## A search over crystals of the Cu3Au type for a chosen longitudinal speed of sound

The task is to find, among 8 crystals of the Cu3Au type, a crystal whose longitudinal speed of sound is 5.4 km/s to within 0.1 km/s. Each candidate is calculated in turn with MACE-MPA-0, using MACE. To guide the choice, the table below lists the mean atomic mass of each candidate, which is already known.

```
candidate  mean atomic mass (u)
TaPt3                       192
TiPd3                        92
LaSn3                       124
LaPb3                       190
MnNi3                        58
LaGe3                        89
Al3Fe                        34
AlNi3                        51
```

For crystals of the Cu3Au type, earlier results suggest that a higher mean atomic mass mostly goes with a lower longitudinal speed of sound. This trend helps us decide which candidate to try next.

We start with LaGe3, whose longitudinal speed of sound comes out as 4.2 km/s. That falls short of the target, so we move to Al3Fe, which has a lower mean atomic mass of 34 u. The calculation gives 7.0 km/s. A straight line through the last two results puts the target at a mean atomic mass of about 65 u. Nearest remaining: MnNi3 (58 u), which gives 6.2 km/s. At this point the search comes to an end without finding the crystal it was meant to find. What we have learned so far, together with the guiding rule, narrows the expected mean atomic mass to the range from 58 u to 89 u, but no candidate left untried has a value in that range. Of all the crystals computed, MnNi3 came closest, with 6.2 km/s.